# The transverse strain of Ga3AlN4 (Cm) as a function of strain along [001] under uniaxial stress

We want to find the strain along [001] under uniaxial stress at which the transverse strain of Ga3AlN4 (Cm) comes to 0.597 %, to within 0.090 %, and use SevenNet-0 calculations in SevenNet for this purpose. Runs exist for -3, -1.5, +1.5 and +3 % and for no other settings, so the question has to be answered on this grid.

At +3 %, the starting point, the result is -0.799 %. Our current result is too low. We know from physics that a crystal that is stretched in one direction usually shrinks across it. This points to +1.5 % as the next setting, and the calculation gives -0.406 %. The linear estimate from the last two runs is about -2.3 %. The nearest available setting is -3 %, and there the value is 0.855 %. Drawing a straight line through the last two results, we expect the target near -2.1 %. We run the closest available setting, -1.5 %, and obtain 0.421 %. The search therefore ends without a setting that reaches the target within the tolerance. The results for -3 % and -1.5 %, which sit next to each other in the range, bracket the target of 0.597 %, but both lie outside the tolerance. The best we can report is -1.5 %, with 0.421 %, and a linear interpolation places the target at roughly -2.1 %.